We determine, through calculations with PBE+D3(BJ) in VASP 6.6.1, the strain along [010] under uniaxial stress at which the band gap of Ga4In4Se7S (Pm) equals 0.472 eV within 0.020 eV. Because the runs could be performed only at -2.4, -1.2, 0, +1.2 and +2.4 %, the search for the wanted value is restricted to these settings.

At 0 %, the initial run gives 0.440 eV. The value is too low. Because one run cannot indicate the direction, a second one at +2.4 % is needed, and it gives 0.282 eV. The last step went the wrong way, so the next run is at −2.4 %, on the other side. It gives 0.602 eV. Since the target falls between the values at −2.4 % and 0 %, we try −1.2 %, which lies in between, and obtain 0.522 eV. Neither −1.2 % nor 0 % meets the target within the tolerance, even though these neighbouring settings give results on either side of 0.472 eV. The smaller deviation belongs to 0 %, which gives 0.440 eV, while a straight line between the two results reaches the target near −0.5 %.